The task is to find which of 10 crystals that contain nitrogen has a mean nearest-neighbour distance of 2.084 Å, within 0.020 Å. The mean nearest-neighbour distance is computed with PET-MAD-S 1.6 in UPET, one candidate at a time.

The candidates and their known mean atomic mass are listed below.

```
candidate      structure  mean atomic mass (u)
InB3N4              P3m1                  25.4
Zr2HfN3           P2_1/m                  67.2
Ga2CuSiN4          P-6m2                  35.9
Nb2VN3             P-62m                  46.5
Al3BN4                Pm                  18.5
ZrHfSi3GeN8           Pm                  38.5
W3P2N                R32                 104.6
Sc2Al3GaIn2N8       C2/m                  36.4
ZrSn2N4               Pm                  55.0
Al2AsN                Cm                  35.7
```

For crystals that contain nitrogen, previous results indicate that the mean nearest-neighbour distance mostly rises with the mean atomic mass: a higher mean atomic mass tends to mean a larger mean nearest-neighbour distance. The choice of candidate follows this trend.

The first candidate is Sc2Al3GaIn2N8, and its mean nearest-neighbour distance comes out at 2.118 Å.

Too high. We move to a crystal with a lower mean atomic mass, namely Al2AsN (35.7 u), which gives 2.080 Å.

This crystal falls within the tolerance of the target, so the search ends with it.